Locating a desired minimum direct gap among films with (100) faces

To find which of 16 films with (100) faces has a minimum direct gap of 6.66 eV within 0.10 eV, I calculated the candidates one by one using the unnamed plane-wave code at the r2SCAN level.

For each candidate, the mean nearest-neighbour distance was already available from earlier calculations. These values are as follows.

| candidate | crystal structure | film | mean nearest-neighbour distance (Å) |
|---|---|---|---|
| ZnP2(100) | Pna2_1 | 9.2 Å | 2.226 |
| LaTaSi2O8(100) | I-4m2 | 6.9 Å | 1.724 |
| SrCaSb(100) | I4/mmm | 9.7 Å | 3.244 |
| Al2In2S5O(100) | C2 | 18.1 Å | 2.225 |
| V2O5(100) | Pmmn | 5.3 Å | 1.663 |
| LaTaSiGeO8(100) | I-4m2 | 10.4 Å | 1.774 |
| Li2SO4(100) | P2_1/c | 8.1 Å | 1.599 |
| Pb7Se2S5(100) | C2/m | 8.2 Å | 2.741 |
| MgAg2GeTe4(100) | I-42m | 12.7 Å | 2.647 |
| YSc2InN4(100) | I-4m2 | 9.3 Å | 2.222 |
| Si3SnCl(100) | – | 13 Å, H-capped, Cl at the surface | 2.300 |
| Pb7SeS6(100) | C2/m | 8.6 Å | 2.726 |
| CuSbS2(100) | Pnma | 12.0 Å | 2.337 |
| Ca4P2O(100) | I4/mmm | 11.3 Å | 2.509 |
| AlGa4As3P2(100) | I-4m2 | 5.9 Å | 2.386 |
| Ba2ZrO4(100) | I4/mmm | 6.3 Å | 2.237 |

The choice was guided by earlier results for films with (100) faces, in which a larger mean nearest-neighbour distance mostly came with a smaller minimum direct gap.

1. A first calculation for LaTaSiGeO8(100) gave 3.11 eV.
2. As the result was below the target, the next candidate needed a smaller mean nearest-neighbour distance. Li2SO4(100), with 1.599 Å, gave 6.70 eV.

This crystal is the one that was sought, and the search ended after two runs.